Biaxial strain in the (001) plane required for a given volume per atom in SnSe (rock salt)

The search determines the biaxial strain in the (001) plane at which the volume per atom of SnSe (rock salt) reaches 26.51 Å³ to within 0.08 Å³, using PBEsol calculations in VASP. The computed data cover only the settings -0.8, 0, +0.8 and +1.6 %.

Initially, at 0 %, the value is 26.29 Å³. The result is too low, and because stretching a crystal usually gives it more volume, the correction points toward +1.6 %. The run there gives 27.07 Å³. By a straight line through the two latest runs, the target lies at about +0.45 %, so +0.8 % is next, giving 26.68 Å³. No available setting reaches the target of 26.51 Å³. The neighbouring settings 0 % and +0.8 % give results on either side of it, but neither lies within the tolerance. The closest is +0.8 %, with 26.68 Å³, and a straight line between the two results reaches the target at about +0.45 %.